At what pressure does the Fermi velocity of NiAgAsBr (R3m) reach 3.322 ×10⁵ m/s, within 0.010 ×10⁵ m/s? This is determined by calculations with PBE in SIESTA. Runs can be carried out at the following settings only: 0, 1.5, 3, 4.5 and 6 GPa.

A first run is made at 4.5 GPa. It gives 3.393 ×10⁵ m/s.

As the value is above the target and one run cannot show the direction, the next run is at 6 GPa. The result is 3.451 ×10⁵ m/s.

From a straight line through the last two points, about 2.7 GPa is expected to meet the target. The nearest setting is 3 GPa, and it gives 3.328 ×10⁵ m/s.

Since this is within the tolerance, the search is closed, having taken three runs in total.